A search was made for the strain along [1-100] under uniaxial stress at which the density of Cd6TeSe2S3 (P31m) equals 5.312 g/cm³ to within 0.005 g/cm³, using PET-OMAD-S as implemented in UPET 0.3.1. Calculations are available only at -3, -1.5, 0, +1.5 and +3 %, so the search is confined to these settings.

The first calculation, at -1.5 %, gives 5.378 g/cm³. It is known that stretching a crystal usually lowers its density. As the result so far was too high, the search continued with +1.5 %, yielding 5.333 g/cm³. According to a linear estimate from the last two runs, the target lies near +2.9 %. At +3 %, the nearest setting available, the calculation yields 5.315 g/cm³. This lies within the tolerance, and the search ended there.